Which of these 12 crystals of the Cu3Au type has a longitudinal speed of sound of 6.1 km/s, within 0.1 km/s? We calculate the longitudinal speed of sound for one candidate at a time, using PBEsol in VASP 6.6.1.

For every candidate, the mean atomic mass is known in advance:

| candidate | mean atomic mass (u) |
|---|---|
| Au3Sn | 177.4 |
| TaRh3 | 122.4 |
| TaPt3 | 191.5 |
| PtRh3 | 126.0 |
| Mn3Sb | 71.6 |
| YPd3 | 102.0 |
| Ni3Pt | 92.8 |
| BaIn3 | 120.4 |
| Pt3Sn | 176.0 |
| AlPd3 | 86.6 |
| HgPd3 | 130.0 |
| MnPt3 | 160.0 |

We can use a trend seen in earlier results for crystals of the Cu3Au type. Those with a higher mean atomic mass mostly have a lower longitudinal speed of sound, which tells us where to look.

The first candidate is AlPd3, which gives 5.2 km/s. We are below the target, which points to a lower mean atomic mass. The next candidate is Mn3Sb, with a mean atomic mass of 71.6 u, and it gives 6.1 km/s. So this is the crystal we were looking for, and the search stops here after two runs.